The task is to find the biaxial strain in the (010) plane that brings the mean nearest-neighbour distance of Al2InP3 (Pmm2) to 2.394 Å, within 0.002 Å. Calculations with MACE-MPA-0 in MACE answer it. At present the workflow accepts just the settings -3.6, -2.4, -1.2 and 0 %.

We start at -3.6 % and get 2.381 Å. The result so far is too low. Since stretching a crystal usually moves its atoms apart, the search moves to -2.4 %, which gives 2.393 Å. This is within the tolerance, so the search ends.